Calculations with PET-OMAD-S in UPET 0.3.1 determine at which share of Ga replaced by Al the lattice parameter b of Ga2SeS (single layer) reaches 9.709 Å within 0.002 Å. The accessible settings are limited to 0, 16.7, 50, 83.3 and 100 %.

The first run, at 83.3 %, gives 9.805 Å. This exceeds the target, and a single point does not show which way to move. A run at 50 % gives 9.715 Å. Continuing in the same direction to 16.7 % gives 9.709 Å, as the last step was not large enough. The result matches the target of 9.709 Å within tolerance, and no further runs are needed.